PtSnS4 (P3m1): the biaxial strain in the (0001) plane required for a prescribed minimum direct gap

We sought the biaxial strain in the (0001) plane at which the minimum direct gap of PtSnS4 (P3m1) reaches 1.536 eV, within 0.010 eV, using LDA calculations in FLEUR. Prior to these calculations, all structures were relaxed with rev-vdW-DF2. Runs can be carried out only at -3, -2, -1 and 0 %, with no intermediate settings.

The search starts at 0 % with a result of 1.337 eV. With the first run placed at one end of the range of settings and its result too low, all remaining candidates lie on a single side. Among them, -2 % comes next, and it gives 1.442 eV. The linear estimate based on the last two runs is about -3.8 %, and the closest setting that can be used, -3 %, gives 1.537 eV. Since this is within the tolerance, the search is complete after three runs.

All runs described above are summarised below, listed in the sequence in which they were performed.

| strain (%) | minimum direct gap (eV) |
|---|---|
| 0 | 1.337 |
| -2 | 1.442 |
| -3 | 1.537 |